### Band gap among crystals of space group P3m1 that contain chlorine

Which of 16 crystals of space group P3m1 that contain chlorine has a band gap of 2.77 eV, within 0.20 eV? Candidates are calculated one by one with PBE+D3(BJ) in the unnamed code.

For each candidate, formation energy is already known from earlier calculations:

<table>
<tr><th>candidate</th><th>formation energy (eV/atom)</th></tr>
<tr><td>Ca2BrCl3</td><td>-2.486</td></tr>
<tr><td>Lu2Bi2AsCl</td><td>-0.651</td></tr>
<tr><td>Mg2BrCl3</td><td>-1.936</td></tr>
<tr><td>Cd2AsCl</td><td>-0.342</td></tr>
<tr><td>Y2Bi2NCl</td><td>-0.835</td></tr>
<tr><td>NaInCl4</td><td>-1.169</td></tr>
<tr><td>AgSbCl4</td><td>-0.647</td></tr>
<tr><td>Y2Bi2SbCl</td><td>-0.589</td></tr>
<tr><td>Cd2BrCl3</td><td>-1.172</td></tr>
<tr><td>Y2Bi2PCl</td><td>-0.788</td></tr>
<tr><td>ZnCd3Br2Cl6</td><td>-1.154</td></tr>
<tr><td>Y2Bi2AsCl</td><td>-0.733</td></tr>
<tr><td>TiAsCl</td><td>-0.924</td></tr>
<tr><td>Zn2BrCl3</td><td>-1.143</td></tr>
<tr><td>Zn3CdBr2Cl6</td><td>-1.140</td></tr>
<tr><td>Sc2Bi2AsCl</td><td>-0.653</td></tr>
</table>

Among crystals of space group P3m1 that contain chlorine, earlier results link a higher formation energy to a smaller band gap in most cases. The search uses this to pick the next candidate.

Sc2Bi2AsCl is run first and gives 0.00 eV. Result too low. Next candidate Cd2BrCl3, formation energy -1.172 eV/atom, lower than before. Result 2.88 eV. Target met. This crystal ends the search after two runs.